The question is which of 11 crystals of space group R-3m that contain copper has a Fermi velocity of 4.30 ×10⁵ m/s, within 0.20 ×10⁵ m/s. We calculate the Fermi velocity one candidate at a time, with WC in FLEUR. The geometry of each crystal comes from an earlier relaxation with PBEsol.

The mean atomic mass is already known for each candidate, as listed below.

| candidate | mean atomic mass (u) |
|---|---|
| Cu3Pt | 96 |
| CuW | 124 |
| AlCu2Pt | 87 |
| Cu3Au | 97 |
| CoCuS2 | 47 |
| TiCuO2 | 36 |
| NbCu | 78 |
| TiCu | 56 |
| AlCoCu2 | 53 |
| AlCu | 45 |
| ZrCu | 77 |

We are guided by earlier results for crystals of space group R-3m that contain copper, in which those with a higher mean atomic mass mostly show a higher Fermi velocity. The first candidate is CoCuS2, and its Fermi velocity comes out as 2.85 ×10⁵ m/s. Too low. The next candidate, TiCu, has a higher mean atomic mass of 56 u and gives 3.48 ×10⁵ m/s. From a linear estimate based on the last two results, the target lies at a mean atomic mass of about 68 u. The nearest remaining candidate, ZrCu with 77 u, gives 3.97 ×10⁵ m/s. Treating the last two results as lying on a straight line, we expect the target near a mean atomic mass of 91 u. We take AlCu2Pt, whose mean atomic mass of 87 u is closest, and get 6.34 ×10⁵ m/s. If we draw a straight line through the last two results, the target falls at a mean atomic mass of roughly 78 u. The closest candidate left is NbCu, at 78 u, which yields 5.43 ×10⁵ m/s. Here the search comes to an end, and without a result. What the computations and the guiding rule tell us is that the mean atomic mass of the wanted crystal lies between 77 u and 78 u. None of the candidates still untried sits in that range. For reference, the closest we got was 3.97 ×10⁵ m/s, for ZrCu, across five runs in total.